For TiVMnCo (P4mm), the biaxial strain in the (001) plane giving a mean nearest-neighbour distance of 2.4974 Å within 0.0007 Å is sought by calculation (SevenNet-l3i5, SevenNet). Available settings for the runs: -0.75, 0, +0.75 and +1.5 %. No other values can be run.

First run at 0 %: 2.5016 Å. The value is too high. Stretching a crystal usually moves its atoms apart, so the search moves to -0.75 %, which gives 2.4973 Å. The target was 2.4974 Å, and this result is within tolerance. Done.